This section determines the pressure for which MgPbF6 (P4/mmm) attains a volume per atom of 17.5 Å³, to within 0.1 Å³, using PBEsol calculations in GPAW. It should be kept in mind that the runs are restricted to the settings 0, 1.5, 3, 4.5 and 6 GPa.

At 4.5 GPa, the first run gives a value of 16.8 Å³. Pressure lowers the volume per atom, as is known from physics. With the current value too low, this fixes the side on which the next setting lies, and 3 GPa was therefore run. Its result was 17.1 Å³. The last two runs define a straight line that crosses the target at about 1.0 GPa. Of the available settings, 1.5 GPa is closest, and it yields 17.5 Å³. This run, at 1.5 GPa, reaches the target with 17.5 Å³, and the search concludes after three runs.